Our aim was to tune the biaxial strain in the (001) plane until the density of GaIn3P4 (Pmm2) came within 0.01 g/cm³ of 4.67 g/cm³. All runs were done in UPET with PET-MAD-S 1.6. The calculations could be done at -1.5, 0, +1.5 and +3 % only.

The run at 0 % comes out at 4.61 g/cm³.

Since stretching a crystal usually lowers its density and our value was too low, it made sense to try -1.5 % next. That run gave 4.67 g/cm³. This meets the target of 4.67 g/cm³ within the tolerance, which ends the search.